The question is which of 12 crystals that contain aluminium has a formation energy of -1.80 eV/atom, within 0.10 eV/atom. We calculate the formation energy one candidate at a time, with PBE in the unnamed plane-wave code. From earlier calculations we already know the volume per atom of every candidate. They are collected here.

| candidate | volume per atom (Å³) |
|---|---|
| Y2Al3BN6 (P3m1) | 12.3 |
| YAlO3 (Imma) | 10.4 |
| AlSbO3 (cubic perovskite) | 10.6 |
| InAlSb2 (R3m) | 33.2 |
| AlGa2AsN2 (P3m1) | 14.9 |
| KScAl2Au2 (Cm) | 22.5 |
| Mn3Al2Co6Sb (P-3m1) | 12.2 |
| Al2Ga8Sb6As3P (P1) | 27.0 |
| La2Y2Al2O9 (P3m1) | 13.3 |
| AlGa5N6 (P3m1) | 11.6 |
| Al2In4P3N3 (Cm) | 18.8 |
| TiAl2Ni (I4/mmm) | 14.2 |

For crystals that contain aluminium, earlier results suggest that where the volume per atom is larger, the formation energy is mostly higher as well. That points us toward the next candidate.

The first candidate is Y2Al3BN6, and its formation energy comes out as -0.92 eV/atom.

We are above the target, so we move to a smaller volume per atom and take YAlO3 (10.4 Å³). The result is -3.27 eV/atom.

A straight line through the last two results puts the target at a volume per atom of about 11.6 Å³. Of the remaining candidates, AlGa5N6 comes nearest (11.6 Å³), and it gives -0.59 eV/atom.

Since the value is too high, we pick a candidate with a smaller volume per atom. That is AlSbO3, at 10.6 Å³, which yields -1.82 eV/atom.

So this is the crystal in question, and no further candidates need to be checked.